### Identifying, among crystals of three elements, a crystal of given elastic constant C44

Which of 11 crystals of three elements has an elastic constant C44 of 90.77 GPa, within 2.00 GPa, is determined by calculating the elastic constant C44 of one candidate at a time with BEEF-vdW in VASP. The table below lists the volume per atom of each candidate, taken from earlier calculations.

\begin{tabular}{lrr}
\hline
candidate & structure & volume per atom (Å³) \\
\hline
LuGaO3 & cubic perovskite & 11.258 \\
CuInS2 & P-4m2 & 22.309 \\
CuPd2Ge & Heusler & 14.672 \\
YGaO3 & cubic perovskite & 11.354 \\
Y2Sc2O & P4/mmm & 21.894 \\
AlGaIr2 & P4/mmm & 14.080 \\
Y3InO & Pm-3m & 22.108 \\
Sr2PbO4 & I4/mmm & 17.071 \\
TlCuS2 & P-4m2 & 23.680 \\
Y3AlO & Pm-3m & 21.250 \\
Fe2CoSn & F-43m & 13.548 \\
\hline
\end{tabular}

The selection relies on a trend seen in earlier results for crystals of three elements: a larger volume per atom mostly accompanies a lower elastic constant C44.

Starting with Y3InO, the calculated elastic constant C44 is 47.87 GPa. Since the value falls short of the target, the search moves to a smaller volume per atom and takes AlGaIr2 (14.080 Å³). Its result is 89.56 GPa. This meets the target within the tolerance, and the crystal sought is thus identified.